Calculations with r2SCAN, performed in VASP 6.6.1, are used to determine the thickness of a film with (11-20) faces at which NiAg (WC type) attains a surface energy of 1.14 J/m², within 0.01 J/m². The admissible settings for a run are limited to 4, 5.4, 6.7 and 8.1 Å.

The first run, at 5.4 Å, gives 1.22 J/m².

The value lies above the target. To establish the direction, a second run is made at 6.7 Å, with the result 1.14 J/m². This satisfies the tolerance. In total the search comprised two runs.